# A search of sheets that contain indium for a given energy above the bulk

Which of 12 sheets that contain indium has an energy above the bulk of 0.41 J/m², within 0.01 J/m²? The energy above the bulk is calculated for one candidate at a time with PBE+D3(BJ) in GPAW.

The following values of layer spacing come from earlier calculations on the candidates.

```
candidate,form,layer spacing (Å)
InS,4 layers,8.027
Ga2In4TeSe5,2 layers,8.283
InBi2SbTe6,2 layers,10.030
GaIn3Te2Se2,2 layers,8.591
InTeI,2 layers,7.111
GaInSe2,2 layers,8.159
GaIn3Te4,2 layers,8.591
GaInSe3,2 layers,9.587
AlInS3,3 layers,8.930
GaInS2,3 layers,7.934
InBiTeSe2,2 layers,9.508
Ga3In3Te2Se4,2 layers,8.270
```

For sheets that contain indium, earlier results suggest that the layer spacing and the energy above the bulk mostly rise together. Candidates with a larger layer spacing are therefore expected to have a higher energy above the bulk.

The first run is for GaIn3Te2Se2 and gives 0.29 J/m². The value is too low. We move to a larger layer spacing and take InBi2SbTe6 (10.030 Å), which gives 0.46 J/m². From the last two points, a straight line suggests a layer spacing of about 9.607 Å. Among those left, GaInSe3 is closest at 9.587 Å. Its result is 0.43 J/m². A linear estimate from the last two results places the target near a layer spacing of 9.292 Å. The closest remaining candidate is InBiTeSe2, with 9.508 Å, which yields 0.41 J/m². This value satisfies the tolerance, and the search among the crystals stops with this one.